## Finding the pressure that gives B2SbP (P-4m2) a chosen change in volume per atom

The goal here is to find the pressure at which B2SbP (P-4m2) has a change in volume per atom of −5.22 %, within 0.20 %. We answer this with rSCAN, using GPAW 26.7.0. Calculations are available at 2, 4, 6 and 8 GPa and at no other settings.

The first run, at 4 GPa, gives −2.83 %. We are above the target, but one run cannot tell us the direction. A second run at 2 GPa gives −1.47 %. If we draw a straight line through the last two results, it meets the target at roughly 7.5 GPa. We use the closest setting, 8 GPa, and obtain −5.30 %. Since this is close enough to −5.22 %, the search is complete.